Here the question is which of 9 crystals of space group Pm-3m reaches a density of 2.13 g/cm³, within 0.30 g/cm³. The candidates are calculated with optB88-vdW in CP2K, one at a time. The following table lists the candidates together with their mean atomic mass, which is already known.

```
candidate,mean atomic mass (u)
Ba4Te3S,120.5
Lu3InC,130.3
Sc3TlB,70.0
Ta3AlC,116.4
MgZn3Se4,67.0
Ca3SbN,51.2
Na4Cl3F,27.2
Sr4Te3S,95.7
Ca4Te3S,71.9
```

Among crystals of space group Pm-3m, earlier results show a general pattern: where the mean atomic mass is higher, the density is mostly higher as well. This helps guide the search.

Our first choice is Ba4Te3S, and its density turns out to be 4.83 g/cm³. Too high. Ca4Te3S, with a lower mean atomic mass of 71.9 u, comes next. It yields 3.97 g/cm³. This is too high, so a crystal with a lower mean atomic mass comes next: Ca3SbN, with 51.2 u. It gives 3.70 g/cm³. This is above the target. A lower mean atomic mass should help. Na4Cl3F has a mean atomic mass of 27.2 u, and its result is 2.21 g/cm³. That is close enough to 2.13 g/cm³, and the search ends with this crystal.